We search 15 crystals that contain germanium for a minimum direct gap of 3.112 eV, within 0.100 eV, calculating one candidate at a time with PBE in FLEUR. All structures had been relaxed with PBEsol before the properties were calculated with a different method.

What we know beforehand is the mean atomic mass of every candidate, listed here:

| candidate | structure | mean atomic mass (u) |
|---|---|---|
| GeO2 | P3_221 | 35 |
| Sr2GeTe3 | P-3m1 | 105 |
| Ru2SiGe | P2_1 | 76 |
| Si2Ge | P-3m1 | 43 |
| SiGe5 | P-3m1 | 65 |
| Si3Ge | P-4m2 | 39 |
| Si3Ge3N8 | R-3m | 30 |
| TiGe3O8 | Immm | 33 |
| Si7Ge8Sn | P-4m2 | 56 |
| ZrSi4GeN8 | F-43m | 28 |
| Si7Ge | P-4m2 | 34 |
| MgGeO3 | Pnma | 29 |
| Si2Ge | Imma | 43 |
| ZnGeN2 | R-3m | 42 |
| ZnGeP2 | I-42d | 50 |

For crystals that contain germanium, earlier results indicate that the mean atomic mass and the minimum direct gap mostly move in opposite directions, with a higher mean atomic mass going with a smaller minimum direct gap. We let this guide the search.

We start with Ru2SiGe and obtain a minimum direct gap of 0.294 eV. As this falls short, the next choice is ZrSi4GeN8, whose mean atomic mass of 28 u is lower, and its result is 3.179 eV. This is the crystal we were looking for, so the search ends here after two runs.